Target: a mean nearest-neighbour distance of 2.352 Å for Si7Ge (Amm2), within 0.001 Å, to be reached by adjusting the biaxial strain in the (100) plane. Runs use PBEsol in GPAW 26.7.0. Possible settings: -1, -0.5, 0, +0.5 and +1 % only.

Starting at 0 %: 2.359 Å. Current result too high, and stretching a crystal usually moves its atoms apart, so the search moves to -0.5 %. Result: 2.352 Å. This is within the tolerance, so the search ends.